# Screening crystals of space group C2/m by band gap

The task is to find which of 10 crystals of space group C2/m has a band gap of 1.1 eV, within 0.2 eV. The band gap is calculated for one candidate at a time with HSE06@PBE in GPAW. The geometries used here come from an earlier relaxation with PBE. We already have the mean atomic mass for all candidates, as listed here.

| candidate | mean atomic mass (u) |
|---|---|
| Pb6Te5Se | 163.35 |
| ZrSiSn2O8 | 40.39 |
| LiNbO3 | 29.57 |
| Pb6Te5O | 158.10 |
| LaLuO3 | 72.38 |
| SnPbO3 | 74.78 |
| Ca4CSI2 | 57.27 |
| AlGaS3 | 38.58 |
| MgSiO3 | 20.08 |
| Ba2LaNbO6 | 60.25 |

To choose the next candidate, the workflow relies on earlier results for crystals of space group C2/m: in these, a higher mean atomic mass mostly comes with a smaller band gap.

The search begins with LaLuO3, whose band gap is 5.7 eV.

Since the value is too high, we pick Pb6Te5Se, whose mean atomic mass is higher at 163.35 u. The calculation gives 1.1 eV.

This crystal therefore meets the target of 1.1 eV, and the search is complete after two runs.